At which strain along [100] under uniaxial stress does the band gap of GaIn3Se4 (Pm) reach 0.88 eV, within 0.01 eV? Calculations with r2SCAN+D4 in VASP 6.6.1 answer this. The crystal structures were relaxed beforehand with PBE+D3(BJ). The runs are limited to -3.6, -2.4, -1.2 and 0 %.

The first run, at 0 %, gives 0.73 eV. The first run sat at the edge of the available settings. Its value came out too low. All remaining candidates lie on one side, and -1.2 % is next. It yields 0.81 eV. The last two runs, joined by a straight line, hit the target near -2.2 %. The closest available setting is -2.4 %, which gives 0.88 eV. This falls within the tolerance of the target value, 0.88 eV. The search ends after three runs.